At which share of F replaced by H does the formation energy of Cs2MnF6 (Fm-3m) reach -0.5242 eV/atom, within 0.1000 eV/atom? We answer this with PBEsol calculations in VASP 6.6.1. We can only run the calculations at 0, 16.7, 50, 83.3 and 100 %.

A first calculation at 0 % returns -2.7421 eV/atom.
The first run used an end setting and gave a value that was too low. Only settings on one side remain. The next is 50 %, which gives -1.4619 eV/atom.
A straight line through the last two runs reaches the target near 87 %. The closest available setting is 83.3 %, which gives -0.5886 eV/atom.
This lies within the tolerance of the target. The search took three runs.